Strain along [010] under uniaxial stress as a means of setting the volume per atom of CoNiCu (Cm)

For CoNiCu (Cm), we seek the strain along [010] under uniaxial stress that brings the volume per atom to 11.206 Å³, allowing a deviation of 0.007 Å³. The values come from MACE calculations with MACE-MPA-0. Calculations are available at -3, -2, -1 and 0 % and at no other settings.

A first calculation is made at 0 % and returns 11.249 Å³.

With the current result too high, the next step follows from the fact that stretching a crystal usually gives it more volume. That step is -1 %, and its value is 11.202 Å³.

That is close enough to the target of 11.206 Å³, so no further run is needed.

By interpolation between the runs, a value of exactly 11.206 Å³ lies at about -0.91 %.